Using VASP 6.6.1 with PBEsol, we search for the thickness of a film with (0001) faces that brings the minimum direct gap of MgSnO3 (R-3) to 3.15 eV within 0.02 eV. Calculations are available only at 4.7, 9.4, 14.1 and 18.8 Å.

At 18.8 Å, the result is 2.96 eV. The first run, at an extreme setting, gave a value too low, so only settings on one side remain. 14.1 Å is next and gives 3.02 eV.

The direction is right, the step too small. At 9.4 Å, further on, the result is 3.16 eV. This satisfies the tolerance, and the search is complete after three runs.